Question: for which biaxial strain in the (010) plane is the volume per atom of Ge2SiN4 (P2_1/m) equal to 11.62 Å³, within 0.02 Å³? I settle it with calculations at the SevenNet-l3i5+D3(BJ) level in SevenNet. I can only carry out calculations at -2.4, -1.6, -0.8 and 0 % and at no other setting.

At 0 % I obtain 11.76 Å³. -0.8 % is the next setting I try, because the value is too high and stretching a crystal usually gives it more volume. It yields 11.62 Å³. This is within the tolerance, so the search ends here after two runs.